The target is a minimum direct gap of 0.31 eV, with a tolerance of 0.06 eV. The candidates are 11 crystals that contain selenium. The minimum direct gap comes from PBE calculations in SIESTA 5.4.2, one crystal at a time. Before these calculations, each structure had been relaxed with PBEsol.

For all candidates, the mean atomic mass is known in advance. It is listed here.

| candidate | structure | mean atomic mass (u) |
|---|---|---|
| FeSe2 | Pnnm | 71.26 |
| Pb3TeSe2 | P2_1/m | 151.19 |
| BaZrPb2Se7 | Imma | 108.70 |
| Pb5Se2S3 | R-3m | 129.01 |
| Na2Ge2Se5 | Cmcm | 65.12 |
| MgBe3Se2S2 | R3m | 34.18 |
| Hg2Pb2TeSe3 | Pm | 147.51 |
| InSe | Pnnm | 96.90 |
| Pb4Se3S | P4/mmm | 137.22 |
| Zn6Te2SeS3 | P3m1 | 68.55 |
| Ta2Pt3Se8 | Pbam | 121.45 |

Earlier results for crystals that contain selenium show that a higher mean atomic mass mostly goes with a smaller minimum direct gap. This guides the choice of candidates. The first run is for Na2Ge2Se5. Its minimum direct gap is 1.69 eV. Above the target. The search turns to Pb4Se3S, whose mean atomic mass is 137.22 u, a higher value. Its result is 0.31 eV. This crystal is the one sought. The search ends.